Which biaxial strain in its plane gives TiMnCl6 (single layer) an ionisation energy of 6.21 eV, within 0.01 eV? We find out by calculation with PBE in SIESTA 5.4.2. The crystal structures were relaxed beforehand with PBEsol. Runs are available only at -2.4, -1.2, 0, +1.2 and +2.4 %.

The search starts at -2.4 %, which gives 6.16 eV.

The search starts at the edge of the range of settings. That first value is already too low. So every remaining candidate lies on one side. Next comes -1.2 %. The result is 6.21 eV.

The result is close enough to 6.21 eV. The search is complete after two runs.